Which of 13 crystals of space group R3m that contain sulfur has a density of 3.79 g/cm³, within 0.10 g/cm³? We calculate the density for one candidate at a time, using PBE in VASP.

We start from what is known. The following table lists the mean atomic mass of each candidate.

| candidate | mean atomic mass (u) |
|---|---|
| Cd5Te2Se2S | 100.73 |
| Hg5SeS4 | 121.02 |
| Hg5Te2Se2S | 144.82 |
| Ga2CS | 45.88 |
| Mg2Zn3SeS4 | 45.20 |
| Zr4SeS7 | 55.69 |
| Zn5Te2Se2S | 77.21 |
| MgPbS2 | 73.91 |
| ZnPbS2 | 84.17 |
| Co3Sn2SeS | 75.04 |
| NiS | 45.38 |
| BaSrSO | 68.25 |
| Zn5Sn2SeS6 | 59.69 |

For crystals of space group R3m that contain sulfur, earlier results suggest a pattern. Where the mean atomic mass is higher, the density is mostly higher as well. We let this guide the search.

The search opens with MgPbS2, whose density turns out to be 4.26 g/cm³.

Too high. To bring the value down, we move to a lower mean atomic mass. The next candidate is BaSrSO with 68.25 u, and it gives 4.56 g/cm³.

The result for BaSrSO moved away from the target, against the rule of thumb. So the mean atomic mass is not all that matters. The search goes on. We are above the target, so the next crystal should have a lower mean atomic mass. Zr4SeS7 fits, with 55.69 u, and gives 3.80 g/cm³.

This crystal meets the target of 3.79 g/cm³. The search took three runs.